Adjusting the minimum direct gap of Al8Se5S3 (Pm) by varying the biaxial strain in the (001) plane

The question here is which biaxial strain in the (001) plane gives Al8Se5S3 (Pm) a minimum direct gap of 1.139 eV, to within 0.008 eV. Calculations with PBE+D3(BJ), run in VASP 6.6.1, are used to answer it. The possible settings for a run are limited to 0, +0.8, +1.6 and +2.4 %, so the answer has to be found among these values.

Starting at 0 %, the result is 1.196 eV. The value obtained at the extreme setting used first is too high. This leaves only the settings on one side to be examined, beginning with +0.8 %, for which the calculation gives 1.145 eV. The result lies close enough to the target of 1.139 eV, and the search stops after two runs.